# Finding the biaxial strain in the (100) plane that gives TiSiO4 (I4_1md) a target density

For TiSiO4 (I4_1md), we search for the biaxial strain in the (100) plane that gives a density of 4.25 g/cm³ within 0.01 g/cm³, using MACE-MPA-0 in MACE. The data set contains runs at -1.5, -0.75, 0, +0.75 and +1.5 % only.

We start at -0.75 % and obtain 4.21 g/cm³.

The value so far is too low. Since stretching a crystal usually lowers its density, the search moves to -1.5 %, which gives 4.26 g/cm³.

This lies within the tolerance, so the search stops.

By interpolation, the value would be exactly 4.25 g/cm³ at about -1.350 %.